A screen of films with (001) faces that contain oxygen for a given electron affinity

The aim is to find, among 11 films with (001) faces that contain oxygen, one with an electron affinity of 5.139 eV (tolerance 0.100 eV). Candidates are calculated one by one using r2SCAN in GPAW. The candidates and their band gaps, as obtained in earlier calculations, are as follows:

```
candidate,crystal structure,film,band gap (eV)
NbInO4(001),P2/c,10.3 Å,3.1
ZrO2(001),P2_1/c,10.3 Å,4.0
MgO(001),rock salt,4.2 Å,4.0
MgTi2O5(001),Cmcm,15.0 Å,2.7
ZrTiO4(001),P2_1,15.3 Å,2.9
BaTeO3(001),P2_1/m,6.8 Å,4.1
TaInO4(001),P2/c,10.3 Å,3.3
BiPO4(001),Cmcm,14.4 Å,4.4
MgTiO3(001),C2/m,6.4 Å,3.5
BaWO4(001),I4_1/a,9.4 Å,5.0
AgReO4(001),I4_1/a,8.5 Å,2.2
```

Earlier results for films with (001) faces that contain oxygen show that those with a larger band gap mostly have a smaller electron affinity, and this guided the choice of candidates.

1. The search begins with MgTiO3(001), whose electron affinity comes out at 3.562 eV.
2. As the result falls short of the target, the next candidate has a smaller band gap. MgTi2O5(001) (2.7 eV) yields 3.643 eV.
3. The value is below the target, so AgReO4(001) is chosen for its smaller band gap of 2.2 eV. Its result is 5.154 eV.

This crystal meets the target within the tolerance, and the search finished after three runs.